# The minimum direct gap of Li2HCl (R-3m) as a function of thickness of a film with (11-20) faces, with a search for a target value

Here I determine, with PBE calculations in CP2K, the thickness of a film with (11-20) faces at which Li2HCl (R-3m) has a minimum direct gap of 3.442 eV within 0.020 eV. The crystal structures had been relaxed with PBEsol before these calculations. The available settings are 5, 8.3, 11.6 and 15 Å, and I have no runs between them.

The first run, at 8.3 Å, gives 3.640 eV.

That is too high, and from one run I cannot tell which way to go, so I make a second run at 5 Å. It gives 3.432 eV.

This is within the tolerance, so I stopped after two runs.